## Search over biaxial strain in the (001) plane for a prescribed density in Ti2Ta2Nb2C3 (C2/m)

Calculations with SevenNet-0 in SevenNet 0.13.0 were used to find the biaxial strain in the (001) plane that brings the density of Ti2Ta2Nb2C3 (C2/m) to 9.028 g/cm³ within 0.010 g/cm³. Calculations are available only at -0.75, 0, +0.75 and +1.5 %.

At 0 %, the first calculation yields 9.001 g/cm³. The value obtained so far is too low, and stretching a crystal usually lowers its density. The search therefore moved to −0.75 %, where the result is 9.074 g/cm³. The search ends without a setting within the tolerance. The target of 9.028 g/cm³ falls between the results at −0.75 % and 0 %, which are neighbours. Of these, 0 % comes closest with 9.001 g/cm³. A linear estimate puts the target at about −0.28 %.